At which strain along [001] under uniaxial stress does the uniaxial stress of Si3Ge2SnN8 (Pm) reach 4.552 GPa, within 0.400 GPa? Calculations with PBE+D3(BJ) in CP2K answer this. The data set covers -2, -1, +1 and +2 % and no other settings.

Run 1 is at -2 %. The result is -4.287 GPa. The value so far is too low. Since more stretching needs more tensile stress, the next run uses +1 %. It gives 2.215 GPa. A linear estimate from the last two runs gives about +2.1 %. We run at the nearest setting, +2 %, and get 4.513 GPa. This matches the target of 4.552 GPa within the tolerance. The search stops after three runs.